Runs with r2SCAN in GPAW were made to find the pressure at which HfTaMoC3 (P-3m1) had a change in volume per atom of -5.6 %, within 0.2 %. Runs were possible only at the following settings: 5, 10, 15 and 20 GPa.

The search began at 15 GPa, which gave -4.4 %. The result was too high. With only one point, the direction was unknown, so 5 GPa was tried next, and it gave -1.6 %. A straight line through the last two runs reached the target at about 19.3 GPa. The nearest setting available was 20 GPa, which gave -5.7 %. This value was accepted as within the tolerance, which ended the search.